Using the unnamed code with r2SCAN+D3(BJ), the search determines the share of Si replaced by Zr at which the bulk modulus of SiS2 (CdI2 type) equals 39.1 GPa, within a tolerance of 0.2 GPa. Runs are possible only at the following settings: 0, 25, 50, 75 and 100 %.

The search begins at 100 %, where the calculation gives 37.9 GPa. With the starting setting at the edge of what is available and its result below the target, the search can only proceed in one direction. It moves to 75 %, where the calculation returns 38.6 GPa. A linear estimate based on the last two runs gives about 57 %, and the run at the nearest available setting, 50 %, results in 39.1 GPa. This meets the target within the allowed tolerance, and the search ends with three runs in total.